The question is at which shear strain between [001] and [100] the mean nearest-neighbour distance of Si3Sn (P-4m2) reaches 2.4243 Å, within 0.0006 Å. Calculations with PBEsol in VASP answer it. Runs are possible only at the following settings: 0, +1.2, +2.4 and +3.6 %.

At +3.6 %, the first run gives 2.4200 Å.

Step one took the extreme setting. The value came out too low. This leaves settings on a single side. +1.2 % is chosen next. The result is 2.4284 Å.

By a straight line through the last two points, the target lies near +2.4 %. +2.4 % is the nearest setting available. It yields 2.4241 Å.

This value is within the tolerance around the target of 2.4243 Å. The search is complete after three runs.